The density of ScAl3B2N6 (P3m1) was calculated with SevenNet at the SevenNet-l3i5 level for several values of the pressure, until a value of 3.29 g/cm³ was reached within 0.01 g/cm³. The search is limited to the values 0, 4, 8 and 16 GPa, at which calculations can be performed.

The search was started at 8 GPa, where 3.42 g/cm³ was found. The value obtained so far was too high. Since pressure raises the density, the search moved to 4 GPa, which gave 3.36 g/cm³. A linear estimate from the previous two runs suggests −0.7 GPa. Accordingly, 0 GPa was chosen as the nearest available setting, yielding 3.29 g/cm³. At 0 GPa, the value of 3.29 g/cm³ agrees with the target of 3.29 g/cm³, so no further runs were needed beyond these three runs.